Calculations with Quantum ESPRESSO 7.5 at the PBEsol level are employed to determine the strain along [0001] under uniaxial stress at which the uniaxial stress of CoIr (R-3m) equals 12.2 GPa within 1.0 GPa. Because runs can be performed only at -2.4, -1.2, +1.2 and +2.4 %, the discussion that follows is confined to these settings.

Starting at +1.2 %, one obtains 6.1 GPa. The result so far was too low, and since more stretching needs more tensile stress, the next run used +2.4 %, which gave 11.7 GPa. The result is therefore close enough to the target, and the search concluded after two runs.